Among 13 crystals that contain zinc, we seek one with a maximum zone-centre phonon frequency without LO shift of 336.3 cm⁻¹ (within 20.0 cm⁻¹). Candidates are calculated singly, with LDA in CP2K, until one meets this.

Each candidate's volume per atom, known from earlier work of this kind, is given in the table that follows.

| candidate | volume per atom (Å³) |
|---|---|
| ZnPbSe2 (P3m1) | 28.01 |
| ZnSn3O4 (Pmm2) | 16.65 |
| ZnAl2O4 (spinel) | 9.19 |
| Zn2PH (P-6m2) | 15.37 |
| ZnHgS2 (P6_3mc) | 21.54 |
| ZnCdBr2Cl2 (Cm) | 23.76 |
| Zn4Te3Se (Pm) | 25.91 |
| HgZnTe2 (P-4m2) | 30.47 |
| ZnCd2Te3 (Imm2) | 31.34 |
| ZnPbSe2 (R-3m) | 22.20 |
| ZnNiSn2 (P-3m1) | 18.10 |
| Zn2SiGeSe6 (R3) | 21.10 |
| KZn9Co2 (P6/mmm) | 16.21 |

Within crystals that contain zinc, earlier calculations suggest that a larger volume per atom usually comes with a lower maximum zone-centre phonon frequency without LO shift. That tendency guides which candidate is tried next. For the first candidate, Zn2PH, the maximum zone-centre phonon frequency without LO shift comes out at 644.8 cm⁻¹. Since the value exceeds the target, the next candidate should have a larger volume per atom. This is Zn4Te3Se, at 25.91 Å³, which yields 218.0 cm⁻¹. The last two results, taken on a straight line, point to a volume per atom of about 22.99 Å³. We therefore take ZnCdBr2Cl2, whose volume per atom of 23.76 Å³ is nearest, and obtain 238.7 cm⁻¹. From the last two results, a straight line suggests a volume per atom of about 13.62 Å³. The remaining candidate closest to this is KZn9Co2 (16.21 Å³), giving 346.4 cm⁻¹. The result fits the target, so this is the crystal in question. In all, four runs were made.